**Finding the biaxial strain in the (001) plane that gives HfTa2NbC4 (Cm) a chosen density**

This section searches for the biaxial strain in the (001) plane that gives HfTa2NbC4 (Cm) a density of 12.76 g/cm³, within 0.02 g/cm³, using r2SCAN in VASP 6.6.1. The available settings are -2.25, -1.5, -0.75 and 0 %. Calculations at any other setting cannot be requested.

A first run at 0 % yields 12.35 g/cm³. The current value is too low. Since stretching a crystal usually lowers its density, the next setting has to lie on the side that corrects this, which is −0.75 %. It gives 12.49 g/cm³. The linear estimate from the last two runs is about −2.20 %, so the next run is at −2.25 %, the nearest available setting. It gives 12.77 g/cm³. The result is within the tolerance, which ends the search.